The minimum direct gap of crystals that contain zinc and the choice of a crystal

We now seek, among 11 crystals that contain zinc, a crystal with a minimum direct gap of 0.5 eV, allowing 0.1 eV. The minimum direct gap is obtained with WC in SIESTA for one candidate after another.

Earlier calculations give the formation energy of every candidate. These values are collected in the following table.

```
candidate             formation energy (eV/atom)
Zn2AsI (R3m)                               -0.24
Zn8Se3S5 (P3m1)                            -0.78
ZnHgS2 (P6_3mc)                            -0.53
MgZn2S3 (I-4m2)                            -1.03
Zn2TeS (R3m)                               -0.43
Zn4TeSe2S (Pmm2)                           -0.56
Zn2AlInO5 (P6_3/mmc)                       -2.01
Zn3BeO4 (I-42m)                            -1.84
ZnSiS3 (R3c)                               -0.65
ZnCdGeO4 (Imma)                            -1.42
Zn3Be2Se2S3 (R3m)                          -0.72
```

In earlier results for crystals that contain zinc, the crystals whose formation energy is higher mostly have a minimum direct gap that is smaller. This trend guides the choice. We begin with Zn2TeS and obtain 0.3 eV. To bring the value up, we move to a lower formation energy and take Zn4TeSe2S, at -0.56 eV/atom. The calculation gives 1.0 eV. Joining the last two results by a straight line, we expect the target at a formation energy of about -0.47 eV/atom. Among those left, ZnHgS2 (-0.53 eV/atom) is nearest and gives 0.5 eV. Since the result is within the tolerance, the search has found its crystal.